We want the biaxial strain in the (001) plane that brings the density of Ti8BiO7 (Cmmm) to 5.642 g/cm³. A deviation of up to 0.010 g/cm³ is accepted. The runs use MACE-MPA-0, in MACE 0.3.16. Only a fixed set of settings is allowed: -1.2, 0, +1.2 and +2.4 %.

A first calculation at -1.2 % gives 5.833 g/cm³. The result so far is too high. Physics gives a guide here: stretching a crystal usually lowers its density. Following it, we choose 0 % and obtain 5.738 g/cm³. A linear estimate from the last two points puts the target near +1.2 %. We run at +1.2 %, the closest setting on offer, and get 5.648 g/cm³. The result falls within the tolerance. No further runs are needed.